Screening crystals of space group Cm that contain carbon by bulk modulus

To identify, among 13 crystals of space group Cm that contain carbon, a crystal with a bulk modulus of 37.45 GPa to within 9.00 GPa, PET-OMat-S calculations in UPET are carried out for one candidate after another.

Previous calculations provide the formation energy for all of the candidates. These values are given below.

<table>
<tr><th>candidate</th><th>formation energy (eV/atom)</th></tr>
<tr><td>Si4GeSn2C5</td><td>0.299</td></tr>
<tr><td>GeSn6C</td><td>0.389</td></tr>
<tr><td>ZrTa2W3C6</td><td>-0.274</td></tr>
<tr><td>Hf5PCN3</td><td>-1.386</td></tr>
<tr><td>Zr5Hf2CN6</td><td>-1.717</td></tr>
<tr><td>Ta4Nb4P3C5</td><td>-0.297</td></tr>
<tr><td>GeSn6C5</td><td>0.755</td></tr>
<tr><td>Si8GeSn2C</td><td>0.322</td></tr>
<tr><td>Si7Sn3C2</td><td>0.362</td></tr>
<tr><td>Ta5NbC2N4</td><td>-0.897</td></tr>
<tr><td>Si4SnC5</td><td>-0.008</td></tr>
<tr><td>SiGe4C</td><td>0.360</td></tr>
<tr><td>TiNb5C5</td><td>-0.652</td></tr>
</table>

The choice is guided by earlier results for crystals of space group Cm that contain carbon, in which the bulk modulus is mostly lower where the formation energy is higher.

Starting with SiGe4C, one obtains a bulk modulus of 61.95 GPa. As the result exceeds the target, the next candidate should have a higher formation energy. GeSn6C, with 0.389 eV/atom, yields 41.62 GPa. This is the crystal that was sought, and the search ends after two runs.